At which thickness of a film with (110) faces does the density of states near the Fermi level of Mo (bcc) reach 0.780 states/eV per atom, within 0.007 states/eV per atom? Calculations with LDA in VASP answer the question. Calculations are available only at 6.6, 11, 15.4 and 19.8 Å.

The search begins at 11 Å, which gives 0.828 states/eV per atom. The result lies above the target. Since one run cannot show the direction, a second one is made at 19.8 Å. It yields 0.767 states/eV per atom. The runs at 11 Å and 19.8 Å lie on either side of the target, so 15.4 Å, between them, is tried. It gives 0.784 states/eV per atom. The result is within the tolerance, and with that the search is complete after three runs.